**The pressure at which InCu7O4 (R-3m) reaches a given band gap**

For InCu7O4 (R-3m), the band gap should be 0.35 eV, within 0.03 eV. Which pressure gives this? PBE+U+D3(BJ) calculations in SIESTA 5.4.2 are used to find out. All structures had been relaxed with PBE first. That is a different method from the one used here. We can run the calculation at 0, 2, 4 and 8 GPa only.

The calculation at 0 GPa comes first. It gives 0.51 eV.

The first run sat at an end of the range. Its value was too high. So only the settings on one side are left. We try 2 GPa next and get 0.36 eV.

The result is close enough to 0.35 eV. The search ends after two runs.